Setting the mean nearest-neighbour distance of La4InSi4Sn (P4/m) through the choice of pressure

Calculations with r2SCAN in the unnamed plane-wave code determine at which pressure the mean nearest-neighbour distance of La4InSi4Sn (P4/m) reaches 2.82 Å within 0.01 Å. Calculations are available only at 0, 1.5, 3, 4.5 and 6 GPa.

A first run at 1.5 GPa gives 2.80 Å.

Because pressure usually brings the atoms closer together, a value that is too low calls for 0 GPa. This gives 2.82 Å. This meets the target within tolerance, which ends the search.